Target: a volume per atom of 22.21 Å³, within 0.40 Å³. The candidates are 14 crystals of space group Cm. Their volume per atom is calculated one by one with PBE+D3(BJ) in GPAW.

The mean atomic mass of every candidate is already known. It is listed below.

```
candidate	mean atomic mass (u)
Li3AlGaInO6	27
SiGe2P3	44
Al8Se5S3	44
Hf2SeS3	89
Sc2Bi2Te3S3	99
TaWS4	82
Ga2Sb2Te3Se3	100
Al2SeS	41
Mo2TeSeS2	77
MgCdBr2Cl2	61
Hf2Se3S	104
CuBrCl	60
Bi4AsTe3SeBr	145
NbSn2Se2S4	69
```

The candidates are crystals of space group Cm. For such crystals of space group Cm, earlier results link a higher mean atomic mass with a larger volume per atom in most cases. The choice relies on this link.

A first calculation for Ga2Sb2Te3Se3 gives 26.95 Å³.

Too high. The next pick is Mo2TeSeS2, whose mean atomic mass is lower, at 77 u. The result is 19.25 Å³.

Linear estimate: the target lies at a mean atomic mass of about 86 u. Among those left, Hf2SeS3 is closest, with 89 u. It gives 22.28 Å³.

This crystal is the one sought. The search ends.